Among 9 crystals that contain oxygen, the one with a refractive index at 589 nm of 1.642, within 0.020, is sought. Candidates are calculated one after another with HSE06, using VASP. The candidates and their minimum direct gaps, taken from earlier calculations, are as follows.

| candidate | minimum direct gap (eV) |
|---|---|
| GeCO4 (I-4) | 7.52 |
| Mg5CdO6 (P-6m2) | 3.27 |
| La2AlGaO6 (R-3) | 6.00 |
| BaO (NiAs type) | 3.87 |
| MgSiO3 (R-3) | 8.31 |
| ZrGeO3 (cubic perovskite) | 2.85 |
| LaInO3 (cubic perovskite) | 4.54 |
| Ba2HfTiO6 (P4/mmm) | 3.45 |
| SiGeO4 (I-4) | 6.85 |

In selecting candidates, use was made of the observation that crystals that contain oxygen with a larger minimum direct gap mostly have a lower refractive index at 589 nm, according to earlier results.

For the first candidate, La2AlGaO6, the refractive index at 589 nm comes out as 2.003. The value exceeds the target. The next candidate therefore has a larger minimum direct gap: MgSiO3, at 8.31 eV, which gives 1.658. Its value lies within the tolerance, and it is thus the crystal sought.